The question here is which biaxial strain in the (0001) plane gives CoPtO2 (R-3m) a volume per atom of 10.353 Å³, within 0.030 Å³. It is answered by a series of vdW-DF-cx calculations in VASP. Calculations are available only at the settings -1.2, 0, +1.2 and +2.4 %.

A first calculation at +2.4 % gives a value of 10.553 Å³. It is established that stretching a crystal usually gives it more volume. Since the value so far is too high, the search moved to +1.2 %, where the calculation gave 10.367 Å³. The run at +1.2 % gives 10.367 Å³, which is close enough to 10.353 Å³. The search ends after two runs.